This section follows a search for the biaxial strain in the (001) plane that gives GeSnSeS3 (P1) a volume per atom of 26.90 Å³, within 0.05 Å³, the volume per atom being calculated with PBEsol in Quantum ESPRESSO. It should be kept in mind that the available settings are restricted to -1.5, 0, +1.5 and +3 %, and no calculation can be performed between or beyond them.

Starting at +1.5 %, one obtains 26.59 Å³.

It is known that stretching a crystal usually gives it more volume. With the current value too low, this fixes the side on which the search must continue, and the run with +3 % returned 26.90 Å³.

The value is within the tolerance, so the search stops at this point.